Strain along [100] under uniaxial stress and the uniaxial stress of ZrTiSi2 (Pmc2_1)

The task is to find the strain along [100] under uniaxial stress at which ZrTiSi2 (Pmc2_1) has a uniaxial stress of 1.28 GPa, within 0.10 GPa. The runs use CHGNet 0.3.0 in the chgnet package. Only the following settings are available: -2, -1, +1 and +2 %.

The search begins at -2 %, with a result of -1.62 GPa. Because more stretching needs more tensile stress and the current value is too low, the next setting to try is -1 %. This yields -0.66 GPa. By a linear estimate the target lies near +1.0 %. The nearest setting available is +1 %. Result: 0.68 GPa. The last two runs define a straight line. It hits the target near +1.9 %. The run at +2 %, the nearest setting, gives 1.28 GPa. The target was 1.28 GPa. This result is within the tolerance, so the search ends.

The runs described so far are listed below in order.

| strain (%) | uniaxial stress (GPa) |
|---|---|
| -2 | -1.62 |
| -1 | -0.66 |
| 1 | 0.68 |
| 2 | 1.28 |